Shear modulus among crystals that contain scandium

Which of 12 crystals that contain scandium has a shear modulus of 15.62 GPa, within a tolerance of 1.00 GPa? To answer this, the shear modulus is computed for each candidate in turn with PBE+D3(BJ) in VASP.

The table below lists the volume per atom of every candidate, taken from earlier calculations.

| candidate | structure | volume per atom (Å³) |
|---|---|---|
| Sc2Se3 | R-3m | 23.28 |
| LaScTe3 | P3m1 | 37.86 |
| ScBiTe2S | R3m | 27.46 |
| ScAgI4 | P2/m | 34.04 |
| LuScBr2O2 | P4mm | 18.56 |
| Sc2Te3 | R-3m | 28.43 |
| Sc2Te2ICl | P3m1 | 29.55 |
| ScGaO3 | P3m1 | 11.86 |
| Sc2TeSe2 | R3m | 24.66 |
| ScAsTe2Se | R3m | 25.55 |
| LuScI2O2 | P4mm | 21.32 |
| ScAgCl4 | P2/m | 24.66 |

Among crystals that contain scandium, previous calculations indicate that a larger volume per atom generally accompanies a lower shear modulus. The search is directed accordingly.

1. The search begins with ScBiTe2S, for which the calculation gives 28.11 GPa.
2. The value lies above the target. The next candidate is therefore ScAgI4, with a larger volume per atom of 34.04 Å³, and its calculation yields 7.88 GPa.
3. A linear estimate from the last two results puts the target near a volume per atom of 31.52 Å³. Of the candidates still available, Sc2Te2ICl, at 29.55 Å³, is closest, and its calculation yields 15.46 GPa.

With this value the search is complete, as this crystal meets the requirement.